This entry follows a search among 11 crystals of space group R-3m that contain phosphorus for an electron mean free path at 300 K of 7.58 nm, to within 0.20 nm. Each candidate was calculated in turn with PBEsol in the unnamed plane-wave code. The Drude plasma energy of each candidate is known from earlier calculations and listed below.

```
candidate  Drude plasma energy (eV)
GaInP2                        7.032
Ga2AsP                        7.893
Hf2PC                         5.250
In2AsP                        6.703
Mg2Ni3P                       4.945
AlInP2                        5.480
Al2SbP                        6.657
In2SbP                        6.593
Al2PN                         5.765
Ga2SbP                        7.860
Sc2PSe                        4.574
```

The choice is guided by earlier results for crystals of space group R-3m that contain phosphorus. In these, crystals with a higher Drude plasma energy mostly have a shorter electron mean free path at 300 K. The first candidate is Sc2PSe, whose electron mean free path at 300 K comes out at 9.42 nm. That is too high, so a crystal with a higher Drude plasma energy comes next: AlInP2, with a Drude plasma energy of 5.480 eV. It gives 2.83 nm. A linear estimate from the last two results points to a Drude plasma energy near 4.827 eV. The closest remaining candidate is Mg2Ni3P, at 4.945 eV, which yields 7.54 nm. So this is the crystal we were after, and no further candidates need checking.